Finding the pressure that gives Cs3I2Br (C2/m) a target lattice parameter c

Which pressure gives Cs3I2Br (C2/m) a lattice parameter c of 10.3503 Å, to within 0.0400 Å? Runs with PBEsol in VASP settle the question. Only the settings 0, 1.5, 3 and 6 GPa are available for runs.

You start at 6 GPa and obtain 10.0329 Å.

The current value is too low. From physics we know that pressure usually shortens the lattice parameters, so 3 GPa is the sensible next choice. It yields 10.3288 Å.

The value is within the tolerance, and the search ends after two runs.